To determine the strain along [010] under uniaxial stress at which LiYAgP2 (Pmmm) attains a transverse strain of 0.387 %, within 0.070 %, a series of PBEsol calculations was carried out in GPAW. Only the settings -2, -1, +1 and +2 % can be examined, as the runs are restricted to these values.

Starting at −2 %, the calculation gives 0.739 %.

It is known that a crystal that is stretched in one direction usually shrinks across it. As the result so far was too high, the search continued with −1 %, yielding 0.349 %. This lies within the tolerance, and the search ended there.